Which of 14 crystals of space group C2/m has an effective electron mass of 0.267 mₑ, within 0.010 mₑ? The effective electron mass is calculated for one candidate at a time with PBE in SIESTA. Earlier calculations give the band gap of each candidate:

```
candidate,band gap (eV)
Sc5GaN6,0.36
Al2Ga2GeO8,2.70
YGaO3,2.70
ScInSi2O7,3.20
Y2Sc2AlN5,0.30
Cs2LaYZn2Te6,1.56
NaLiCO3,4.19
LaTaPb2O6,1.89
ZnAl4CdO8,2.42
Rb2LuYMg8Sb8,0.36
Li3Cu2Cl5,1.83
LaMg2TaO6,3.05
Na6LiCuS4,2.17
Sc3AlN4,0.32
```

The choice follows a trend seen in earlier results for crystals of space group C2/m: where the band gap is larger, the effective electron mass is mostly larger.

Run 1 is ZnAl4CdO8. Its effective electron mass is 0.300 mₑ.

This is too high, so the next candidate has a smaller band gap: LaTaPb2O6, with 1.89 eV. It gives 0.356 mₑ.

The result for LaTaPb2O6 lies further from the target, although the band gap suggested otherwise. The search continues with this in mind. To bring the value down, Sc5GaN6 is taken next, with a smaller band gap of 0.36 eV. It gives 0.287 mₑ.

Too high. The next choice is Y2Sc2AlN5, whose band gap is smaller at 0.30 eV. It yields 0.269 mₑ.

This is the crystal sought, and the search ends.